In this part we want to find the biaxial strain in the (110) plane at which the mean nearest-neighbour distance of MnGa4 (Im-3m) reaches 2.4039 Å, within 0.0020 Å. To answer this we ran calculations with PBEsol in VASP. The calculations could be done at -1, 0, +1 and +2 % only.

The run at 0 % comes out at 2.3865 Å. Since stretching a crystal usually moves its atoms apart and our value was too low, it made sense to try +1 % next. That run gave 2.3956 Å. From a straight line through the last two runs we expect the target at about +1.9 %. The nearest setting is +2 %, giving 2.4046 Å. That lies within the tolerance of the target, so no more runs are needed.